**Finding the biaxial strain in the (0001) plane at which Zn (hcp) reaches a target c-axis Drude plasma energy**

We look for the biaxial strain in the (0001) plane that brings the c-axis Drude plasma energy of Zn (hcp) to 9.99 eV (tolerance 0.06 eV), using PBE in SIESTA 5.4.2. Structure relaxation precedes these calculations and uses PBEsol. Runs are possible only at -2.4, -1.2, 0, +1.2 and +2.4 %.

We start at -1.2 % and get 10.93 eV. The value lies above the target, and a single point gives no direction. We therefore try +1.2 % and get 11.12 eV. Moving this way takes us away from the target. At -2.4 %, on the opposite side, we get 9.97 eV. The value falls within the tolerance. No further run is needed. To reach 9.99 eV exactly, interpolation suggests a setting of about -2.38 %.